## Matching a prescribed bulk modulus within a set of crystals of space group Cmmm

The question here is which of 12 crystals of space group Cmmm has a bulk modulus of 147.11 GPa, within 3.00 GPa. The bulk modulus is calculated for one candidate at a time with PET-OMat-S in UPET. Values of the volume per atom, known from earlier calculations, are collected below for all candidates.

```
candidate  volume per atom (Å³)
BiSbO4                    14.74
FeNiPdPt                  13.63
HfV3O8                    10.90
Al6CoRh5                  13.22
NbBiO4                    14.65
ZnCoF4                    12.15
YAlIn2N4                  12.26
CaAgPt4                   19.59
Ta3VO8                    11.99
CoNiCu2                   11.30
Fe3Co2Pt                  12.44
Al4Ni3Pt                  12.72
```

As earlier results for crystals of space group Cmmm show, those with a larger volume per atom tend to have a lower bulk modulus, which serves as a guide in choosing candidates.

First, Fe3Co2Pt is calculated, giving a bulk modulus of 173.39 GPa. Since the value is too high, a crystal with a larger volume per atom is chosen next. This is NbBiO4, with 14.65 Å³, and it gives 148.58 GPa. After two runs, NbBiO4 is found to meet the target of 147.11 GPa with 148.58 GPa.